This search asks which biaxial strain in the (0001) plane gives SiGe (P-3m1) a density of 3.677 g/cm³, with a tolerance of 0.009 g/cm³. The answer comes from a series of calculations with PET-OMat-S in UPET 0.3.1. Only 0, +1, +2 and +3 % are available as settings for the runs, and any answer must be chosen from among them.

We begin with a first run at 0 %, which gives 3.809 g/cm³. With a value that is too high, we can use what physics tells us to pick the next setting. In this case stretching a crystal usually lowers its density, which points toward +2 %, and that setting gives 3.681 g/cm³. The result lies within the tolerance, which means the search is finished. Reaching 3.677 g/cm³ took two runs.